Search for a target maximum zone-centre phonon frequency without LO shift among crystals of three elements

This search aims to identify, among 14 crystals of three elements, one whose maximum zone-centre phonon frequency without LO shift equals 184.6 cm⁻¹ within 40.0 cm⁻¹. The maximum zone-centre phonon frequency without LO shift of each candidate is computed individually with PBE+D3(BJ) in Quantum ESPRESSO. The bulk modulus of each candidate is known from earlier calculations and is listed below.

```json
[
  {"candidate": "GeSiC2 (P-6m2)", "bulk modulus (GPa)": 87.8},
  {"candidate": "MgB2F8 (P-3m1)", "bulk modulus (GPa)": 25.6},
  {"candidate": "Li2MgO2 (P-3m1)", "bulk modulus (GPa)": 117.7},
  {"candidate": "LaTeCl (P6_3mc)", "bulk modulus (GPa)": 43.3},
  {"candidate": "AlIO (Pmmn)", "bulk modulus (GPa)": 47.3},
  {"candidate": "GaSBr (Pmmn)", "bulk modulus (GPa)": 26.9},
  {"candidate": "SnPbCl6 (R3)", "bulk modulus (GPa)": 12.4},
  {"candidate": "Zn2BrCl3 (P3m1)", "bulk modulus (GPa)": 24.9},
  {"candidate": "Al4SeS3 (P3m1)", "bulk modulus (GPa)": 34.0},
  {"candidate": "Cs2HgSe (Heusler)", "bulk modulus (GPa)": 14.9},
  {"candidate": "Al2PN (R3m)", "bulk modulus (GPa)": 115.3},
  {"candidate": "RbCdBr3 (cubic perovskite)", "bulk modulus (GPa)": 28.1},
  {"candidate": "B2PN (Cm)", "bulk modulus (GPa)": 192.9},
  {"candidate": "Ca2BrCl3 (P3m1)", "bulk modulus (GPa)": 17.1}
]
```

Earlier results for crystals of three elements show that those with a higher bulk modulus mostly have a higher maximum zone-centre phonon frequency without LO shift. This guides the choice of candidates.

Beginning with Li2MgO2, the calculation yields a maximum zone-centre phonon frequency without LO shift of 622.0 cm⁻¹. As the value is too high, a candidate with a lower bulk modulus is selected, namely LaTeCl, with 43.3 GPa. Its result is 185.7 cm⁻¹. This lies within the tolerance, and the crystal is accordingly the one being looked for.